The question addressed here is at which pressure the minimum direct gap of CaZr2PbO6 (Amm2) comes to 3.07 eV, allowing a deviation of 0.02 eV. Calculations with PBEsol, run in VASP 6.6.1, are used to answer it. Because runs are possible only at 0, 4, 8 and 16 GPa, any setting outside this list lies beyond what the data set can address.

A first calculation at 16 GPa returns 2.99 eV. The search began at one end of the settings, where the result turned out too low. Only one direction was left open after that, and the following run, at 8 GPa, gave 3.08 eV. With this the search was complete, since the result is within the tolerance.